Which of 14 films that contain lanthanum has a surface energy of 0.4 J/m², within 0.1 J/m²? We calculate the surface energy one candidate at a time with PET-MAD-S 1.6 in UPET 0.3.1. Earlier calculations already provide the mean nearest-neighbour distance for every candidate, listed here.

| candidate | crystal structure | film | mean nearest-neighbour distance (Å) |
|---|---|---|---|
| LaPt2Si2(110) | P4/nmm | 6.4 Å | 2.57 |
| LaCuSb2(100) | P4/nmm | 8.7 Å | 2.79 |
| LaAl2BiO6(100) | I-42m | 8.1 Å | 1.96 |
| LaCoO3(11-20) | R-3c | 10.8 Å | 1.98 |
| LaInPt(10-10) | P-62m | 20.2 Å | 2.91 |
| LaZnAgAs2(11-20) | P3m1 | 6.4 Å | 2.60 |
| LaAl3Cu(100) | I4mm | 8.5 Å | 2.60 |
| LaCuO2(11-20) | R-3m | 7.6 Å | 1.92 |
| LaB6(110) | Pm-3m | 11.8 Å | 1.87 |
| LaAl2Ge2(11-20) | P-3m1 | 6.4 Å | 2.63 |
| LaPd2Sb2(100) | P4/nmm | 4.7 Å | 2.73 |
| LaSi(010) | Pnma | 4.0 Å | 2.67 |
| LaSeBr(010) | Pnma | 6.8 Å | 2.92 |
| LaBi2(110) | Cmce | 4.6 Å | 3.09 |

In earlier results for films that contain lanthanum, the mean nearest-neighbour distance and the surface energy mostly moved in opposite directions, with a larger mean nearest-neighbour distance matching a lower surface energy. This informs which candidate comes next.

1. Starting with LaInPt(10-10), we obtain 1.2 J/m².
2. This is too high, so the next candidate has a larger mean nearest-neighbour distance: LaBi2(110), with 3.09 Å. It gives 0.4 J/m².

The result is close enough to 0.4 J/m², and this crystal completes the search.